To find the biaxial strain in the (0001) plane that gives MnFe2Ni9 (P-3m1) a density of 8.57 g/cm³ (within 0.01 g/cm³), I ran a series of SevenNet-0 calculations in SevenNet. Runs can be set up at -1.5, -0.75, 0, +0.75 and +1.5 %, but not at any setting other than these.

At 0 % the result is 8.64 g/cm³. Here it helps to recall that stretching a crystal usually lowers its density. The value is currently too high, so the next run uses +0.75 % and gives 8.57 g/cm³. That is within tolerance of the target, so the search stops here.